We vary the biaxial strain in its plane for InSbTe2Se (single layer). The goal is a maximum zone-centre phonon frequency without LO shift of 145.90 cm⁻¹, within 1.00 cm⁻¹. The calculations use PBE in VASP. Only a fixed set of settings is available. These are 0, +1.5, +3 and +6 %.

A first run at 0 % gives 173.49 cm⁻¹. The first run sits at one end of the available settings. Its value is too high. Settings on one side remain to be tried. Next comes +3 %, with a result of 159.45 cm⁻¹. The last two runs give a linear estimate of about +5.9 %. The nearest available setting is +6 %. There we get 145.52 cm⁻¹. The value lies within the tolerance. We stop after three runs.